The search here runs through 11 crystals that contain niobium, looking for a density of states at the Fermi level of 0.40 states/eV per atom within 0.06 states/eV per atom. Each candidate is calculated in turn with PBEsol, using FLEUR MaX-R8.1. These values rest on structures that had already been relaxed with a different method, PBE. The table below lists the mean atomic mass of each candidate, known beforehand.

```
candidate	mean atomic mass (u)
NbAlMo2 (Heusler)	77.9
TiNbMo2 (Heusler)	83.2
NbMo (Cmmm)	94.4
NbN (rock salt)	53.5
NbN (wurtzite)	53.5
NbNiMo2 (Heusler)	85.9
NbC (rock salt)	52.5
Ba2TiNbO6 (P4/mmm)	51.1
ZrNb2 (Fmmm)	92.3
ZrNbCu2 (Pmma)	77.8
NbN (WC type)	53.5
```

Earlier results for crystals that contain niobium show that those with a higher mean atomic mass mostly have a higher density of states at the Fermi level as well, which helps guide the choice. Starting with ZrNb2, the calculation gives 1.59 states/eV per atom. Too high, then. Next is NbN (rock salt), whose mean atomic mass of 53.5 u is lower, and it yields 0.43 states/eV per atom. This is the crystal the search was looking for, found after two runs.